For ZnGeSeC (I2_12_12_1), we need the biaxial strain in the (100) plane at which its volume per atom comes to 16.84 Å³ within 0.03 Å³. We find it with PBEsol runs in GPAW. Only the settings 0, +1.5, +3 and +4.5 % are available for runs.

A first run at +4.5 % returns 17.19 Å³. It is known that stretching a crystal usually gives it more volume. As the current value is too high, the search moves to +3 % and obtains 17.03 Å³. The linear estimate from the last two runs is about +1.2 %. At +1.5 %, the nearest setting available, the result is 16.84 Å³. Since this falls within the tolerance, no further run is needed.